We want to find the pressure that brings the lattice parameter c of CoCuAu (P3m1) to 12.8428 Å, within 0.0100 Å. The lattice parameter c is calculated with PBE, using Quantum ESPRESSO 7.5. Only the settings 0, 2.5, 5, 7.5 and 10 GPa can be used for the calculations.

A first run at 0 GPa gives 12.9261 Å. With the result too high, the choice of the next setting follows from the fact that pressure usually shortens the lattice parameters. Running 2.5 GPa gives 12.8473 Å. That result is close enough to 12.8428 Å, and the search stops.